Here the aim was a transverse speed of sound of 2.40 km/s, within 0.06 km/s, among 12 crystals that contain sulfur. Each candidate was calculated in turn at the LDA level in the unnamed code.

Already known for all candidates, the mean atomic mass is shown below.

| candidate | mean atomic mass (u) |
|---|---|
| Y2Te2S (P-6m2) | 93.01 |
| FeRuS4 (P2/m) | 47.53 |
| Hg3TeS2 (I4/mmm) | 132.25 |
| Zn2HgSeS2 (Cm) | 79.07 |
| Zn5CdS6 (P3m1) | 52.64 |
| GeSn3Se2S6 (C2/m) | 64.92 |
| BiPS4 (I-4) | 61.37 |
| Sn2Pb2Se3S (I4/mmm) | 115.10 |
| YNbSiGeS8 (I-4m2) | 44.92 |
| Ba4Se3S5 (P1) | 78.88 |
| Zn4TeSe2S (I-42m) | 72.39 |
| GeSnSeS3 (C2/m) | 61.08 |

In earlier results for crystals that contain sulfur, those with a higher mean atomic mass were mostly found to have a lower transverse speed of sound, and the candidates were selected accordingly.

With YNbSiGeS8 as the first candidate, the transverse speed of sound is 3.17 km/s.

Next, Zn4TeSe2S was chosen for its higher mean atomic mass of 72.39 u, since the previous value was too high. It yields 2.39 km/s.

With this result within the tolerance, the crystal meets the target of 2.40 km/s, and no further candidates were examined.